The task: find the biaxial strain in the (0001) plane at which W4Se5S3 (P3m1) has an in-plane stress of 2.2 GPa, within 0.4 GPa. We use GFN1-xTB in tblite for each run. The calculations can be done at -2, -1, +1 and +2 %. No other settings are available.

First run: at -1 %, we get -2.2 GPa. With the value too low, we look to what we know: more stretching needs more tensile stress. This points to +1 %, which gives 2.1 GPa. That is within the tolerance, so the search stops here.